Calculations with LDA in Elk determine at which biaxial strain in the (0001) plane the Fermi velocity of TaSe2 (CdI2 type) comes to 6.1 ×10⁵ m/s within 0.1 ×10⁵ m/s. We relax all crystal structures with PBE+D3(BJ) before these calculations. The available settings are limited to -4.5, -3, -1.5 and 0 %.

At 0 %, the first calculation yields 5.7 ×10⁵ m/s. Since the first run starts from the edge of the range and gives too low a value, the search can only move one way. The run with -1.5 % follows and gives 6.1 ×10⁵ m/s. This lies within the tolerance of the target, and the search ends here.